### AlAgSe2 (I-42d): pressure required for a target lattice parameter a

We seek the pressure at which the lattice parameter a of AlAgSe2 (I-42d) reaches 5.9649 Å within 0.0030 Å, using calculations with r2SCAN in the unnamed code. Calculations are available only at 0, 0.5, 1, 1.5 and 2 GPa.

At 0 GPa, the first run yields 6.0027 Å. As pressure usually shortens the lattice parameters and the result so far is too high, the search moves to 1 GPa, giving 5.9755 Å. From a straight line through the last two results, the target lies at about 1.39 GPa. We run at 1.5 GPa, the nearest setting available, and obtain 5.9631 Å. This lies within tolerance, so the search stops after three runs.